Goal: among 11 crystals that contain carbon, one with an estimated Vickers hardness of 5.32 GPa, within 0.80 GPa. I run PBEsol in the unnamed code on the candidates one after the other. I collected the bulk modulus of the candidates from earlier calculations:

```
candidate    structure  bulk modulus (GPa)
SnC        zinc blende                 135
Si4GeC5            I-4                 214
GeC        zinc blende                 185
Si7SnC8           P3m1                 207
Si7C                Pm                 105
Si5C7               C2                 222
Si7SnC8             Pm                 208
Ge3C              P3m1                  94
Si7GeC8             Pm                 218
GeSn2C           P-4m2                  78
Si7Ge4C             Cm                  92
```

For crystals that contain carbon, earlier results suggest that when the bulk modulus is higher, the estimated Vickers hardness is mostly higher as well. That guides my next pick.

I started with Si5C7 and got 26.54 GPa. To bring the value down I chose GeSn2C, whose bulk modulus of 78 GPa is lower. Its result is 5.72 GPa. Close enough to 5.32 GPa. This is the one.